Matching a target volume per atom in Y2VGaO7 (Cm) by varying the strain along [010] under uniaxial stress

For Y2VGaO7 (Cm), the aim is a volume per atom of 14.17 Å³ within 0.01 Å³. The strain along [010] under uniaxial stress is varied, and each setting is calculated with PBEsol in VASP. Only the settings -2.25, -1.5, -0.75 and 0 % were available for the runs.

The first run, at 0 %, gives 14.27 Å³. Because stretching a crystal usually gives it more volume, a result that is too high tells us which side of the range to try next. We therefore choose -0.75 % and obtain 14.24 Å³. Based on a linear estimate through the last two runs, the target should lie at about -2.50 %. At -2.25 %, the nearest available setting, the result is 14.17 Å³. After three runs, the setting -2.25 % gives 14.17 Å³ and satisfies the target.